Among 11 crystals of space group Amm2 that contain bromine, the aim is one with a formation energy of -1.3884 eV/atom, within 0.0300 eV/atom. Candidates are calculated one after another with PBEsol in VASP. Below is the volume per atom of each candidate, taken from earlier calculations.

| candidate | volume per atom (Å³) |
|---|---|
| Cs2CdSnBr5Cl | 34.89 |
| Sr2Fe4P3Br3 | 20.91 |
| K2PdBr3Cl | 31.83 |
| Ag2BrF | 18.77 |
| CsKPb2Br6 | 38.35 |
| Na2PdBr3Cl | 26.44 |
| CsAg2IBrCl | 34.38 |
| In2IBr | 32.63 |
| CsPbBr3 | 39.25 |
| K2PtI3Br | 38.79 |
| K2PtIBr3 | 34.85 |

Earlier results for crystals of space group Amm2 that contain bromine point to a rule that holds for most of them: a larger volume per atom goes with a lower formation energy. The candidates were picked on that basis.

For Ag2BrF, the first candidate, the result is -0.5729 eV/atom. Too high. I moved to a larger volume per atom with Cs2CdSnBr5Cl (34.89 Å³), which gives -1.3838 eV/atom. This is the crystal in question. The search is finished after two runs.